## Adjusting biaxial strain in the (0001) plane to reach a target volume per atom for In2AsP (R3m)

At which biaxial strain in the (0001) plane does the volume per atom of In2AsP (R3m) come to 26.75 Å³ within 0.07 Å³? This was determined from a series of PBEsol calculations performed with VASP. Runs are available at -2, -1, 0, +1 and +2 % and at no other settings.

The initial setting of -1 % results in 26.42 Å³. The current value is too low. As stretching a crystal usually gives it more volume, the appropriate next setting is 0 %, and this yields 26.79 Å³. With the target of 26.75 Å³ now matched within the tolerance, the search ends after two runs. Interpolated between the calculated settings, the exact value 26.75 Å³ lies at approximately -0.11 %.